# Which of the crystals that contain nickel has the volume per atom we want

Which of these 13 crystals that contain nickel has a volume per atom of 8.6 Å³, give or take 0.2 Å³? We go through them one by one, computing the volume per atom with PET-OMat-S in UPET. To guide the choice, this is the mean atomic mass of every candidate, already known:

| candidate | structure | mean atomic mass (u) |
|---|---|---|
| MnFeNi5Pd | Pmm2 | 64 |
| MnNiPdGe | F-43m | 73 |
| Li2AlNiO4 | C2/m | 20 |
| Fe4CoNi3 | I4/mmm | 57 |
| MnFeNi4Pd2 | P-4m2 | 70 |
| NiCuAg2Sn2 | Immm | 96 |
| CoNiPt | I4mm | 104 |
| NiPtRu2 | Cmmm | 114 |
| Fe2CoNi | Pmm2 | 57 |
| LaNiC2 | Amm2 | 55 |
| Al2Ni5Pt | R-3m | 68 |
| NiCu2Ag2PdSn2 | Pm | 93 |
| CoNi2Cu | I-4m2 | 60 |

Earlier results for crystals that contain nickel show that a higher mean atomic mass mostly goes with a larger volume per atom, and we use that to pick the next candidate. Beginning with Fe2CoNi, we get a volume per atom of 11.4 Å³. We're above the target, so we pick Li2AlNiO4, whose mean atomic mass of 20 u is lower. That gives 8.5 Å³. This is the one we wanted, and the search ends after two runs.